## Screening crystals that contain indium by bulk modulus

This search covers 11 crystals that contain indium. The target is a bulk modulus of 45.1 GPa, within 7.0 GPa. We run MACE-MPA-0+D3(BJ) in MACE for one candidate at a time.

Earlier calculations provide one more number per candidate, the mean nearest-neighbour distance. See the table.

| candidate | structure | mean nearest-neighbour distance (Å) |
|---|---|---|
| In2SeS | P3m1 | 2.60 |
| Ga3InS4 | Cm | 2.37 |
| InAgTeS | C2 | 2.61 |
| GaIn3AsP3 | Pm | 2.48 |
| Y2InN3 | C2/m | 2.39 |
| Sc2Al2InN5 | R3m | 2.16 |
| Sc8Al2GaInN12 | P-1 | 2.17 |
| GaInP6O18 | P1 | 1.56 |
| AlInBAs2P | C222_1 | 2.29 |
| In5Sb2As3 | R3m | 2.69 |
| GaInCu2O4 | P-3m1 | 1.92 |

For crystals that contain indium, earlier results show that a larger mean nearest-neighbour distance mostly goes with a lower bulk modulus. We use this to pick the next candidate.

For GaInP6O18, the first candidate, the bulk modulus is 54.5 GPa.

The result is too high. Next comes a crystal with a larger mean nearest-neighbour distance. We take Sc2Al2InN5 (2.16 Å) and get 221.1 GPa.

The result for Sc2Al2InN5 moved away from the target. This goes against the rule of thumb. So the mean nearest-neighbour distance is not all that counts. We continue the search. As the value is too high, the search moved to a larger mean nearest-neighbour distance, taking In5Sb2As3 (2.69 Å). The outcome was 49.3 GPa.

This is the crystal we were looking for.